Adjusting pressure to reach a target band gap in WMo3S8 (Pmm2)

The aim is to find the pressure at which the band gap of WMo3S8 (Pmm2) reaches 0.54 eV, within 0.01 eV, using vdW-DF-C09 calculations in SIESTA. Before these calculations, all structures were relaxed with PBE+D3(BJ). We can run the calculations at 0, 1.5, 3 and 4.5 GPa, and at no other settings.

Starting at 4.5 GPa, the calculation gives 0.47 eV. Too low at the extreme setting means the remaining settings are all on one side. The next run uses 3 GPa and returns 0.54 eV. With this result inside the tolerance, no further runs are needed.